At which share of In replaced by Al does the longitudinal speed of sound of In8Sb7As (Fmm2) come to 4.46 km/s, within 0.05 km/s? Calculations with PET-OMAD-S in UPET 0.3.1 are used to answer this. Calculations are available only at the following settings: 25, 50, 87.5 and 100 %.

A first calculation at 25 % gives 3.68 km/s.

The first run used the extreme setting at one end of the available range, and its value was already too low. Only settings on one side of it could therefore raise the value, and the next run used 87.5 %, which gave 4.46 km/s.

The deviation from the target is within the tolerance. The search therefore ends.